For SiGeN2O (P2_1), the thickness of a film with (001) faces is to be found at which the electron affinity equals 4.063 eV to within 0.020 eV. The question is answered by calculations with PBEsol, using Quantum ESPRESSO 7.5. No settings other than 4.8, 9.6, 14.4 and 19.3 Å were considered in the calculations.

The value obtained in the first run, at 19.3 Å, is 3.741 eV. A value that was too low was obtained in the first run, which used one of the two extreme settings. The remaining candidates all lay on one side, and 9.6 Å was taken next. The result was 3.839 eV. The last step was in the right direction but insufficient, so the search is continued at 4.8 Å, where 4.065 eV is obtained. The deviation from the target is within the tolerance. The search was therefore closed.